Searching crystals of space group Cm for a target Young's modulus

Calculations with PET-OMAD-S in UPET 0.3.1, performed for one candidate at a time, were used to find which of 15 crystals of space group Cm has a Young's modulus of 87 GPa, within 8 GPa.

Below, the candidates are listed together with their mean nearest-neighbour distance, taken from earlier calculations.

| candidate | mean nearest-neighbour distance (Å) |
|---|---|
| KNa3Ag8S6 | 2.591 |
| Al5InP6 | 2.376 |
| Sn5Pb5Te4S6 | 2.882 |
| Si4GeSn | 2.392 |
| GaAlN2 | 1.906 |
| ZnCd3Se4 | 2.540 |
| Si5Ge3Sn4 | 2.451 |
| AlGa2As2P | 2.391 |
| MgAl4SnN6 | 1.915 |
| GaIn4BAs6 | 2.427 |
| Be3Cd5Te8 | 2.579 |
| Zn2Al5Cu3 | 2.480 |
| Si2SnC | 2.069 |
| Al3Ga2Sb4As | 2.579 |
| Si2Sn | 2.428 |

Guided by earlier results for crystals of space group Cm, candidates were chosen on the basis that a larger mean nearest-neighbour distance mostly goes with a lower Young's modulus among them.

Starting with MgAl4SnN6, we obtain a Young's modulus of 235 GPa. Next, Zn2Al5Cu3 was chosen for its larger mean nearest-neighbour distance of 2.480 Å, since the previous value was too high. It yields 88 GPa. With this result within the tolerance, the crystal meets the target of 87 GPa, and no further candidates were examined.